We determine the biaxial strain in the (111) plane at which CeO2 (fluorite) has a strain normal to the plane of −2.366 %. The tolerance is 0.200 %. Calculations use SevenNet-0 as implemented in SevenNet. Calculations are available only at -2, -1, +1 and +2 %.

Our first run uses −2 % and returns 2.518 %. The current result is too high. It is known that a crystal that is stretched in a plane usually gets thinner across it. This points to −1 %, which yields 1.247 %. The last two runs define a straight line. This line meets the target at about +1.8 %. We use +2 %, the nearest available setting, and obtain −2.363 %. It matches −2.366 % within the tolerance. The search ends after three runs.